At which biaxial strain in the (100) plane does the mean nearest-neighbour distance of LuNbP2I2 (Pm) reach 2.6362 Å, to within 0.0010 Å? Calculations with PBE+D3(BJ) in VASP 6.6.1 answer this. The choice is restricted to 0, +1.5, +3 and +4.5 %.

The search begins at 0 %, which gives 2.6195 Å.
So far the result is too low. It is known that stretching a crystal usually moves its atoms apart. The search therefore moves to +1.5 %, which gives 2.6278 Å.
A straight line through the two latest points meets the target at roughly +3.0 %. Next is +3 %, the nearest available, giving 2.6365 Å.
This lies close enough to the target of 2.6362 Å, and the search stops after three runs.